## Finding the pressure that gives BaLa3Sb3S (P-6m2) a chosen minimum direct gap

We want the minimum direct gap of BaLa3Sb3S (P-6m2) to come to 0.959 eV, give or take 0.007 eV, by changing the pressure. Each run is a calculation with PBEsol in SIESTA 5.4.2. A relaxation with PBE preceded these calculations and provided the crystal structures. Only the following settings are available for runs: 0, 1.5, 3 and 6 GPa.

We begin at 0 GPa and obtain 0.997 eV. The result at the extreme setting exceeds the target, which leaves settings on a single side. Of these, 3 GPa is the next to run, and it returns 0.931 eV. If the value changes linearly, the target lies at about 1.7 GPa. So we take 1.5 GPa, the nearest setting, and find 0.963 eV. The value falls within the tolerance, so no further runs are needed. In all, the search took three runs.